I looked for a crystal among 14 crystals that contain phosphorus whose density is 2.77 g/cm³ to within 0.20 g/cm³, computing one at a time with PET-OMat-S in UPET. Known mean atomic mass of each candidate:

| candidate | structure | mean atomic mass (u) |
|---|---|---|
| LiMgPO4 | Pnma | 18.03 |
| ZnSiAsP | Cc | 49.84 |
| AlGaIn2P4 | Pm | 56.28 |
| BaFe2AsP | I4mm | 70.98 |
| In6SbAs2P3 | Cm | 87.79 |
| Al5GaP5N | Cm | 31.13 |
| TaNbP2 | C2 | 83.95 |
| Li2TaPO6 | R3 | 32.18 |
| TaPO5 | C2/m | 41.70 |
| NbFeP | half-Heusler | 59.91 |
| Ga3PN2 | R3 | 44.69 |
| Ca3Ag3BiP2 | P-6 | 79.42 |
| In5As4P | Cm | 90.48 |
| TiPN3 | Amm2 | 24.17 |

For crystals that contain phosphorus, previous calculations show mean atomic mass and density mostly rising together: a higher mean atomic mass, a higher density. The choice follows from that. I started with ZnSiAsP. Its density comes out as 4.00 g/cm³. Above the target. A lower mean atomic mass is tried with Li2TaPO6 (32.18 u), which gives 5.88 g/cm³. Li2TaPO6 breaks the rule of thumb and moves away from the target. The mean atomic mass isn't everything. Since the value is too high, the next candidate is TiPN3, whose mean atomic mass is lower (24.17 u). Result: 3.09 g/cm³. Joining the last two results by a straight line, the target falls at a mean atomic mass of about 23.25 u. Next is LiMgPO4, at 18.03 u: 2.90 g/cm³. This crystal fits, so the search stops.